Search among crystals of space group R3c for a target minimum direct gap

Among 11 crystals of space group R3c, one with a minimum direct gap of 3.251 eV, within 0.100 eV, was sought. Each candidate was calculated in turn with r2SCAN in the unnamed code.

Values of the mean nearest-neighbour distance from earlier calculations are given below for all candidates.

| candidate | mean nearest-neighbour distance (Å) |
|---|---|
| ScAlO3 | 1.9102 |
| Ag3SbS3 | 2.4459 |
| MgTiO3 | 1.8885 |
| LiTaS3 | 2.3647 |
| ScInO3 | 2.0770 |
| ScInC3N6 | 1.3992 |
| ZrCdO3 | 2.0921 |
| GaInO3 | 1.9737 |
| YGaO3 | 2.0018 |
| ScGaO3 | 1.9568 |
| LuGaO3 | 1.9875 |

Previous results for crystals of space group R3c indicated that the minimum direct gap mostly fell as the mean nearest-neighbour distance rose, those with a larger mean nearest-neighbour distance having a smaller minimum direct gap. The search followed this.

First, Ag3SbS3 was calculated: 1.742 eV. Since the value fell short of the target, ZrCdO3, with its smaller mean nearest-neighbour distance of 2.0921 Å, was taken next, giving 3.207 eV. This one fell within the tolerance and was taken as the result of the search for 3.251 eV.